Among 9 crystals that contain aluminium, we are looking for one whose density is 3.17 g/cm³, to within 0.20 g/cm³. Each candidate is calculated in turn with MACE-MPA-0 in MACE.

The following table gives the known mean atomic mass for every candidate.

| candidate | mean atomic mass (u) |
|---|---|
| Al2GaInSb4 (Pmm2) | 91 |
| Nb3AlCuMo3 (R3) | 82 |
| AlAg (CsCl type) | 67 |
| GaAlP2 (R3m) | 40 |
| NbAlPb2O6 (P4/mmm) | 63 |
| Al2In6Sb5As3 (C2) | 99 |
| BaSrAl8 (C2/m) | 44 |
| AlGa2 (fluorite) | 55 |
| AlGaBSb3 (C222_1) | 79 |

Among crystals that contain aluminium, a higher mean atomic mass usually goes with a higher density, according to earlier results. This helps us decide which candidate to try next.

We begin with AlAg, which gives 6.62 g/cm³.

We are too high, which points to a crystal with a lower mean atomic mass. With 40 u, GaAlP2 fits, and it gives 3.16 g/cm³.

This is the crystal we were looking for.